The question is at which strain along [100] under uniaxial stress the density of TaNb3As2P2 (Cm) reaches 8.233 g/cm³, within 0.005 g/cm³. I answer it with PBE calculations in GPAW 26.7.0. Keep in mind that the setup allows -0.8, 0, +0.8 and +1.6 % and nothing else.

Starting at 0 %, I get a value of 8.300 g/cm³. The value so far is too high. Since stretching a crystal usually lowers its density, I move to +1.6 %, which gives 8.236 g/cm³. The run at +1.6 % gives 8.236 g/cm³, close enough to 8.233 g/cm³. I need two runs to get there.